The search covers 8 crystals of space group Pmm2 that contain molybdenum and seeks a Fermi velocity of 5.32 ×10⁵ m/s, within 0.07 ×10⁵ m/s. Each step is one PBE calculation in Quantum ESPRESSO 7.5. All calculations use structures relaxed earlier with PBEsol.

The table lists the known mean atomic mass of each candidate.

```
candidate	mean atomic mass (u)
CrMoC2	42.99
PtIrWMo	166.77
WMoN2	76.95
MoGeSnC	74.83
WMoC2	75.95
CuIrWMo	133.89
TiMoC2	41.96
TaMoC2	75.23
```

Guide: among crystals of space group Pmm2 that contain molybdenum, earlier results link a higher mean atomic mass with a higher Fermi velocity in most cases. CuIrWMo is calculated first and gives 4.12 ×10⁵ m/s. Too low, so next a crystal with a higher mean atomic mass: PtIrWMo, at 166.77 u. It gives 5.32 ×10⁵ m/s. The search is over: this is the crystal sought. Total: two runs.